# A target lattice thermal conductivity at 300 K among crystals with the rock-salt structure

Which of 9 crystals with the rock-salt structure has a lattice thermal conductivity at 300 K of 20.7 W/(m K), within 0.3 W/(m K)? We calculated the lattice thermal conductivity at 300 K for one candidate at a time with PET-OMat-S in UPET.

Earlier calculations give the transverse speed of sound of each candidate:

```json
[
  {"candidate": "BaTe", "transverse speed of sound (km/s)": 1.8},
  {"candidate": "BaS", "transverse speed of sound (km/s)": 2.4},
  {"candidate": "GaN", "transverse speed of sound (km/s)": 4.3},
  {"candidate": "CaTe", "transverse speed of sound (km/s)": 2.4},
  {"candidate": "NaCl", "transverse speed of sound (km/s)": 2.6},
  {"candidate": "MgSe", "transverse speed of sound (km/s)": 3.2},
  {"candidate": "MgS", "transverse speed of sound (km/s)": 4.4},
  {"candidate": "CaO", "transverse speed of sound (km/s)": 4.7},
  {"candidate": "SrTe", "transverse speed of sound (km/s)": 2.1}
]
```

For crystals with the rock-salt structure, earlier results show that a higher transverse speed of sound mostly goes with a higher lattice thermal conductivity at 300 K. The choice of candidate follows this.

The first candidate is BaS, with a lattice thermal conductivity at 300 K of 6.4 W/(m K). The value is too low, so the next candidate, CaO, has a higher transverse speed of sound (4.7 km/s). It yields 20.9 W/(m K). So this is the one, and the search is complete after two runs.